To establish the share of Li replaced by Na that gives LiCuCl2 (P3m1) a volume per atom of 22.1 Å³, within 0.3 Å³, a series of PBE calculations is run in the unnamed plane-wave code. Calculations are available only at 0, 33.3, 66.7 and 100 %.

The first run, at 0 %, gives 20.4 Å³. A value that is too low at the very edge of the range leaves only one direction open. Accordingly, 33.3 % is tried next, with a result of 21.6 Å³. The direction of the last step was correct, but its size was not sufficient. A run further on, at 100 %, yields 24.3 Å³. Since the runs at 33.3 % and 100 % bracket the target, a setting between them is taken next. At 66.7 % the value is 22.9 Å³. Between the neighbouring settings 33.3 % and 66.7 % the result passes through 22.1 Å³, but neither setting gives a value within the tolerance. The closest result, 21.6 Å³, belongs to 33.3 %. A linear estimate places the target at about 46 %.